Target minimum direct gap within films that contain gallium

Among 10 films that contain gallium, one with a minimum direct gap of 1.7 eV, within 0.1 eV, is sought. Each candidate gets its own PBE calculation in VASP. The candidates, with mean nearest-neighbour distance as known from earlier calculations:

| candidate | crystal structure | film | mean nearest-neighbour distance (Å) |
|---|---|---|---|
| AlGaIn2N4(11-20) | P3m1 | 5.1 Å | 1.937 |
| Al2GaAs3(100) | – | 10 Å, As at the surface | 2.467 |
| AlGa4Sb5(11-20) | R3m | 4.4 Å | 2.646 |
| Al2GaIn2P5(010) | Cm | 4.0 Å | 2.352 |
| GaAl3N4(11-20) | P3m1 | 6.3 Å | 1.840 |
| Al4GaAs4P(11-20) | R3m | 4.0 Å | 2.387 |
| Ga2In3As4P(100) | Imm2 | 8.4 Å | 2.537 |
| ScAl2Ga3N6(10-10) | P31m | 14.6 Å | 1.909 |
| GaIn2As2P(100) | Imm2 | 6.3 Å | 2.491 |
| Ga5As4P(11-20) | R3m | 4.0 Å | 2.397 |

The choice follows earlier results for films that contain gallium: those with a larger mean nearest-neighbour distance mostly have a smaller minimum direct gap.

The first candidate is Al4GaAs4P(11-20). Its minimum direct gap comes out as 2.0 eV.

Since the value is too high, GaIn2As2P(100) is tried next for its larger mean nearest-neighbour distance of 2.491 Å. It gives 1.0 eV.

The last two results give a linear estimate of about 2.418 Å for the mean nearest-neighbour distance. Among the remaining crystals Ga5As4P(11-20) is closest, at 2.397 Å. It gives 1.8 eV.

Close enough to 1.7 eV, so this crystal is the one looked for.